**Tuning the strain normal to the plane of Ba3SrBi2 (Immm) by biaxial strain in the (010) plane**

At which biaxial strain in the (010) plane does the strain normal to the plane of Ba3SrBi2 (Immm) come to 1.0 %, within 0.1 %? The question is addressed by calculations with PET-OMat-S, carried out in UPET 0.3.1. Because the runs were restricted to -1.5, -0.75, +0.75 and +1.5 %, intermediate settings are not considered here.

For the first run, at -0.75 %, the value obtained is 0.5 %.

As the result is too low and a crystal that is stretched in a plane usually gets thinner across it, the search moves to -1.5 %. That run gives 1.0 %. The target is reached at -1.5 %, which gives 1.0 %. In total, two runs were made.